The aim is an in-plane stress of −7.227 GPa (tolerance 0.600 GPa) for TaNbP2 (Imm2), to be reached by varying the biaxial strain in the (001) plane. Calculations use PET-MAD-S 1.6 in UPET. No setting other than -2, -1, +1 and +2 % can be sampled.

A first calculation at +2 % returns 6.029 GPa. The value obtained so far is too high. It is known that more stretching needs more tensile stress, so the search moves to +1 % and obtains 3.093 GPa.

From a straight line through the last two runs, the target lies near −2.5 %. Running at the nearest setting, −2 %, yields −6.890 GPa. The search is complete after three runs, since this value matches the target within the tolerance.